# Screening point defects in crystals that contain molybdenum by defect formation energy

The task is to find, among 14 point defects in crystals that contain molybdenum, one whose defect formation energy is 2.25 eV within 0.20 eV. The defect formation energy comes from r2SCAN+D3(BJ) calculations in the unnamed code, run for one candidate at a time.

For each candidate, the maximum shift of a host atom from earlier calculations is as follows.

```json
[
  {"candidate": "TaMo3S8", "crystal structure": "Pmm2", "defect": "S vacancy (site 1 of 4), cell of 23 atoms", "max. shift of a host atom (Å)": 0.05},
  {"candidate": "W2Mo2Se3S5", "crystal structure": "P3m1", "defect": "S vacancy (site 4 of 5), cell of 35 atoms", "max. shift of a host atom (Å)": 0.05},
  {"candidate": "NbWMo2S8", "crystal structure": "Imm2", "defect": "Mo vacancy, cell of 23 atoms", "max. shift of a host atom (Å)": 0.61},
  {"candidate": "W3MoSi8", "crystal structure": "P2/m", "defect": "W vacancy (site 1 of 2), cell of 23 atoms", "max. shift of a host atom (Å)": 0.08},
  {"candidate": "Mo3B2", "crystal structure": "P4/mbm", "defect": "Mo vacancy (6-fold site), cell of 29 atoms", "max. shift of a host atom (Å)": 0.06},
  {"candidate": "WMoS4", "crystal structure": "Pm", "defect": "W-on-Mo antisite, cell of 36 atoms", "max. shift of a host atom (Å)": 0.01},
  {"candidate": "W2Mo3Se7S3", "crystal structure": "Cm", "defect": "W vacancy (next to 2 S and 4 Se), cell of 29 atoms", "max. shift of a host atom (Å)": 0.47},
  {"candidate": "Mo4Te3Se4S", "crystal structure": "P3m1", "defect": "Se-on-S antisite, cell of 48 atoms", "max. shift of a host atom (Å)": 0.04},
  {"candidate": "W2Mo2TeS7", "crystal structure": "P3m1", "defect": "Mo-on-W antisite (next to 6 S), cell of 36 atoms", "max. shift of a host atom (Å)": 0.01},
  {"candidate": "Mo2SBr2", "crystal structure": "Cmcm", "defect": "S interstitial, cell of 31 atoms", "max. shift of a host atom (Å)": 1.54},
  {"candidate": "WMo3Se8", "crystal structure": "P-6m2", "defect": "Se interstitial, cell of 37 atoms", "max. shift of a host atom (Å)": 1.69},
  {"candidate": "W2MoSeS5", "crystal structure": "–", "defect": "S-on-W antisite (next to 5 S and 1 Se), sheet, cell of 27 atoms", "max. shift of a host atom (Å)": 0.12},
  {"candidate": "Mo4Te3S5", "crystal structure": "P3m1", "defect": "S vacancy (site 4 of 5), cell of 35 atoms", "max. shift of a host atom (Å)": 0.13},
  {"candidate": "Mo2SeS3", "crystal structure": "Pm", "defect": "Se vacancy, cell of 35 atoms", "max. shift of a host atom (Å)": 0.11}
]
```

For point defects in crystals that contain molybdenum, earlier results link a larger maximum shift of a host atom to a higher defect formation energy in most cases. This is used to pick the next candidate. For the S interstitial in Mo2SBr2, the first candidate, the result is 1.06 eV. The result is below the target, so I moved to a crystal with a larger maximum shift of a host atom, namely the Se interstitial in WMo3Se8 at 1.69 Å. It gives 2.22 eV. That result is within the tolerance of the target, so this is the crystal the search was after.